Here's the question. At what strain along [001] under uniaxial stress does the minimum direct gap of GaCuW2O8 (P2) reach 0.75 eV, within 0.01 eV? We answer it with r2SCAN calculations in VASP 6.6.1. Runs are possible at -3.6, -2.4, -1.2 and 0 %. That's the full list.

Let's begin at 0 %. We get 0.71 eV. The first run used the extreme setting. Its value came out too low. That leaves one direction. We try -1.2 % and get 0.74 eV. So the answer is -1.2 %, with 0.74 eV. We needed two runs to get there.